## Finding the biaxial strain in the (100) plane at which Sr2CuWO6 (I4/m) has the desired strain normal to the plane

At what biaxial strain in the (100) plane does the strain normal to the plane of Sr2CuWO6 (I4/m) reach -0.69 %, within 0.10 %? This is determined by calculations with CHGNet 0.3.0 in the chgnet package. Calculations are possible at -1.5, -0.75, +0.75 and +1.5 % and at no other settings.

The first run, at -1.5 %, gives 1.27 %. The value obtained is too high. Physically, a crystal that is stretched in a plane usually gets thinner across it. The search accordingly proceeds to +0.75 %, with a result of -0.66 %. Since this is within the tolerance, the search is closed, having taken two runs in total.